To identify a crystal with a mean nearest-neighbour distance of 2.7115 Å (tolerance 0.0400 Å) among 11 crystals that contain magnesium, candidates were calculated sequentially with LDA in SIESTA.

Candidates and their known mean atomic masses:

| candidate | structure | mean atomic mass (u) |
|---|---|---|
| Mg4ZrGeO8 | I-4 | 28 |
| MgHf2ZnO6 | R3 | 54 |
| Mg2CdHg2Se5 | I-4m2 | 96 |
| Na2MgZnAs2 | P-4m2 | 48 |
| Mg2PBr | R3m | 40 |
| Mg2GeSnN4 | Pc | 37 |
| MgZn6CdO8 | Cm | 41 |
| Mg2SiGeO6 | Cm | 25 |
| MgCdAg2 | Heusler | 88 |
| K2Mg2SbAs | Imma | 54 |
| Mg2HfO4 | Imma | 42 |

Earlier results for crystals that contain magnesium show that those with a higher mean atomic mass mostly have a larger mean nearest-neighbour distance. This guides the choice of candidates. First run: Mg4ZrGeO8, with a mean nearest-neighbour distance of 1.8825 Å. The result falls short of the target. The next candidate has a higher mean atomic mass: MgCdAg2 (88 u), which gives 2.8182 Å. The result exceeds the target. The next candidate has a lower mean atomic mass: K2Mg2SbAs (54 u), which gives 2.9806 Å. With K2Mg2SbAs the deviation increased, against the expected trend. The mean atomic mass alone does not account for the result, so further runs follow. Since the value is above the target, Mg2PBr is chosen next for its lower mean atomic mass of 40 u. It yields 2.4896 Å. The linear estimate is a mean atomic mass of about 46 u. Among the candidates not yet calculated, Na2MgZnAs2 is closest with 48 u. It gives 2.7160 Å. This crystal is the one sought, and the search ends.